The aim here is to find the biaxial strain in the (001) plane at which the in-plane stress of CoNi2IrSi4 (Pm) equals 4.4 GPa to within 0.9 GPa. The calculations use PBE as implemented in CP2K. Calculations are available only at -3, -1.5, +1.5 and +3 %.

Beginning at +3 %, the calculation returns 8.2 GPa.
It is known that more stretching needs more tensile stress. Given a result that is too high, the search continued with +1.5 %, which gave 4.4 GPa.
This lies within the tolerance, and the search ends after two runs.